Search across crystals that contain tellurium for a given effective electron mass

Target: an effective electron mass of 0.06 mₑ, within 0.01 mₑ, among 10 crystals that contain tellurium. Candidates are calculated sequentially with LDA in SIESTA.

Values of minimum direct gap from earlier calculations are available for all candidates:

| candidate | minimum direct gap (eV) |
|---|---|
| Zn4Te2SeS (P3m1) | 0.475 |
| Zn2TeS (R3m) | 0.295 |
| Al2Cu2TeS3 (C2) | 1.354 |
| ZnCd3Te4 (Cm) | 0.773 |
| Zn5TeSe3S (Imm2) | 1.120 |
| Zn5TeSe2S2 (Imm2) | 0.956 |
| MgScTe2I (I-4m2) | 0.792 |
| Cd5Te4Se (I-4) | 0.634 |
| ZnCdHgTe3 (P3m1) | 0.373 |
| Mg2ZnBeTe4 (R3m) | 1.923 |

Among crystals that contain tellurium, a larger minimum direct gap has mostly gone with a larger effective electron mass in earlier results. The search uses this to decide which candidate to try.

1. The calculation for Al2Cu2TeS3, the first candidate, yields an effective electron mass of 0.27 mₑ.
2. As the value exceeds the target, a crystal with a smaller minimum direct gap is chosen next. This is Cd5Te4Se, at 0.634 eV, and the result is 0.05 mₑ.

With this result inside the tolerance, the crystal sought has been found.